Searching among crystals of space group P2_1/m for a chosen Young's modulus

Goal: find which of 11 crystals of space group P2_1/m has a Young's modulus of 235.4 GPa, within 10.0 GPa. We calculate the Young's modulus one candidate at a time with MACE-MPA-0 in MACE.

Below, the table gives each candidate with its volume per atom from earlier calculations.

```json
[
  {"candidate": "TiVSi2", "volume per atom (Å³)": 13.8},
  {"candidate": "Zr2HfN3", "volume per atom (Å³)": 12.0},
  {"candidate": "Nb2Cr2CN", "volume per atom (Å³)": 11.5},
  {"candidate": "MnMoS3", "volume per atom (Å³)": 17.6},
  {"candidate": "CaMgH4", "volume per atom (Å³)": 10.8},
  {"candidate": "Na5InSe4", "volume per atom (Å³)": 27.1},
  {"candidate": "ZrHfPdP", "volume per atom (Å³)": 17.6},
  {"candidate": "GeSn2N4", "volume per atom (Å³)": 15.5},
  {"candidate": "ZrHfPtP", "volume per atom (Å³)": 17.9},
  {"candidate": "Nb2NiPtSi2", "volume per atom (Å³)": 14.5},
  {"candidate": "Zr2NiPtSi2", "volume per atom (Å³)": 15.9}
]
```

The choice follows a trend from earlier results: in crystals of space group P2_1/m, the volume per atom and Young's modulus mostly move in opposite directions, so a larger volume per atom points to a lower Young's modulus. First candidate: ZrHfPdP. Its Young's modulus comes out at 139.1 GPa. We need a higher value and turn to TiVSi2, with a smaller volume per atom of 13.8 Å³. It returns 236.4 GPa. This crystal is the one the search looks for, so it stops here.